Crystals of space group Fm-3m: selection by maximum zone-centre phonon frequency without LO shift

The task is to find which of 13 crystals of space group Fm-3m has a maximum zone-centre phonon frequency without LO shift of 175.0 cm⁻¹, within 4.0 cm⁻¹. Single-candidate runs with GFN1-xTB in tblite are used. The mean atomic mass of each candidate is already known:

| candidate | mean atomic mass (u) |
|---|---|
| AlIr7 | 172 |
| ZnAg6Cl8 | 66 |
| Pt7Sn | 186 |
| MgAg6Cl8 | 64 |
| Ir7Sb | 183 |
| AlRh7 | 93 |
| TiIr7 | 174 |
| AlPd7 | 96 |
| Ir7W | 191 |
| TiRh7 | 96 |
| CdAg6Cl8 | 70 |
| Rh7Sn | 105 |
| Rh7W | 113 |

In earlier results for crystals of space group Fm-3m, mean atomic mass and maximum zone-centre phonon frequency without LO shift mostly move in opposite directions, with a higher mean atomic mass corresponding to a lower maximum zone-centre phonon frequency without LO shift. Candidates are chosen accordingly.

The first candidate is MgAg6Cl8. Its maximum zone-centre phonon frequency without LO shift comes out as 240.3 cm⁻¹. Too high. Moving to a higher mean atomic mass, AlIr7 (172 u) is calculated next and gives 270.6 cm⁻¹. The result for AlIr7 moved away from the target, against the rule of thumb. The mean atomic mass is therefore not all that counts. The search continues. Since the result exceeds the target, the search turns to Ir7W, whose mean atomic mass is higher, at 191 u. Its result is 142.6 cm⁻¹. A straight line through the previous two results gives a mean atomic mass of about 186 u for the target. Next is Pt7Sn (186 u), the nearest remaining, with 176.8 cm⁻¹. This meets the target within the tolerance, and the search among the crystals ends here.